Target: a volume per atom of 15.8 Å³, within 0.2 Å³, among 14 crystals that contain molybdenum. Each candidate is calculated in turn with PET-MAD-S 1.6 in UPET. The mean atomic mass of every candidate is already known and is listed below.

```
candidate	structure	mean atomic mass (u)
W2MoN3	P-6m2	84
TiV2MoSi8	Pmm2	39
TiMoN2	Pmm2	43
W4Mo	C2/m	166
Hf2MoCN2	P3m1	82
Al5AgWMo	P4/mmm	65
PtIrMo6	P-4m2	120
WMo2	CdI2 type	125
ZrMoN2	R-3m	54
TaNbMo2	Heusler	116
Zr2W3MoN6	Cm	76
ZrTi2MoC4	P2/m	41
NaLiMo2O6	R32	32
CaMoGeO6	P312	34
```

For crystals that contain molybdenum, earlier results link a higher mean atomic mass to a larger volume per atom in most cases. The choice of candidates follows that trend.

1. A first calculation for PtIrMo6 returns 15.4 Å³.
2. The value is below target. A higher mean atomic mass should help, so WMo2 (mean atomic mass 125 u) was run next and gives 15.9 Å³.

That matches the target of 15.8 Å³, and the search ends after two runs.